My aim is a crystal among 16 crystals that contain molybdenum with a Young's modulus of 227.36 GPa, give or take 20.00 GPa. I run PBEsol calculations in SIESTA 5.4.2 for one candidate after another. The table below gives the volume per atom of each candidate, as known from earlier calculations.

| candidate | volume per atom (Å³) |
|---|---|
| Hf3MoC4 (Pm-3m) | 11.7 |
| TaW2Mo (Pmmm) | 16.0 |
| HfMoN2 (P-3m1) | 10.7 |
| AlOs2Mo (Heusler) | 14.2 |
| WMoO6 (Amm2) | 14.0 |
| TiMoN2 (P-6m2) | 9.7 |
| HfMoN2 (P-6m2) | 10.8 |
| AgMoO3 (cubic perovskite) | 11.6 |
| NbMo (Cmmm) | 16.4 |
| TiMoN2 (P-3m1) | 9.7 |
| Re3MoO12 (Im-3m) | 13.3 |
| WMoN2 (Pmm2) | 10.0 |
| HfMo2 (cubic Laves) | 17.6 |
| NbMo (CsCl type) | 16.4 |
| MoO3 (Cmcm) | 14.1 |
| VMoC2 (P4/mmm) | 9.6 |

To choose the next candidate, I relied on earlier results for crystals that contain molybdenum: in these, a larger volume per atom mostly comes with a lower Young's modulus. Starting with HfMoN2 (P-6m2), I get 481.67 GPa for the Young's modulus. Since the result is too high, I moved to TaW2Mo, whose volume per atom is larger at 16.0 Å³. The result is 339.34 GPa. Above target, so the next candidate is HfMo2, with a larger volume per atom of 17.6 Å³. It gives 195.22 GPa. Since the result is too low, I moved to NbMo (Cmmm), whose volume per atom is smaller at 16.4 Å³. The result is 229.64 GPa. This crystal meets the target of 227.36 GPa, and I stopped the search here.